Which of 10 crystals of four elements has a band gap of 0.4 eV, within 0.1 eV? The band gap is calculated with PBE in VASP, one candidate at a time.

We start from earlier calculations of the formation energy. The table gives it for every candidate.

| candidate | structure | formation energy (eV/atom) |
|---|---|---|
| Y2In3BN6 | Cm | −0.391 |
| La3AgSiS7 | P6_3 | −1.615 |
| Sc2Al3GaN6 | P4mm | −1.134 |
| TaSi2Ge2C | P3m1 | 0.313 |
| NbAuGeC | R3m | 0.228 |
| HfTiN2O | Cc | −2.037 |
| Li2PdP2O7 | Imma | −2.008 |
| Zr2HfSiO8 | Cmm2 | −3.146 |
| RbKCu2O3 | R-3m | −0.780 |
| Mn4AlGaC4 | C2/m | 0.279 |

The choice is guided by earlier results. For crystals of four elements, a higher formation energy mostly means a smaller band gap. The search begins with Zr2HfSiO8. The result is 2.6 eV. This is too high. The next candidate should have a higher formation energy. Y2In3BN6, at −0.391 eV/atom, gives 0.4 eV. This crystal meets the target. No further candidates are needed.